Search over 10 films with (11-20) faces for an ionisation energy of 7.1 eV, within 0.1 eV. One PBE0@PBE calculation per candidate, run in GPAW 26.7.0. The calculations used structures previously relaxed with PBEsol.

Each candidate's band gap is already known from earlier calculations, as listed below.

| candidate | crystal structure | film | band gap (eV) |
|---|---|---|---|
| Zn2PI(11-20) | P3m1 | 4.0 Å | 4.438 |
| K4ZnAs2(11-20) | R-3m | 5.7 Å | 1.734 |
| GaIn2P3(11-20) | P3m1 | 6.1 Å | 1.836 |
| In2AsP(11-20) | R3m | 4.2 Å | 2.949 |
| Li2Ga2S3O(11-20) | – | 8 Å, O at the surface | 4.160 |
| InBSbP(11-20) | P3m1 | 5.8 Å | 1.362 |
| Li2Ga2SeS3(11-20) | – | 8 Å, Se at the surface | 3.772 |
| GaAlN2(11-20) | P3m1 | 4.7 Å | 3.571 |
| MgGeSe3(11-20) | R3c | 13.2 Å | 1.908 |
| InAlN2(11-20) | P3m1 | 8.3 Å | 2.793 |

Among films with (11-20) faces, a larger band gap has mostly gone with a higher ionisation energy in earlier results. The search uses this to pick candidates. The search starts at GaIn2P3(11-20), which gives an ionisation energy of 6.0 eV. Too low, so a crystal with a larger band gap is next: InAlN2(11-20) (band gap 2.793 eV). It gives 6.5 eV. From the last two results on a straight line, the target lies at about 3.941 eV in band gap. The run on Li2Ga2SeS3(11-20) (3.772 eV) gives 7.1 eV. That is within the tolerance around the target of 7.1 eV, so this crystal is the answer. The search took three runs.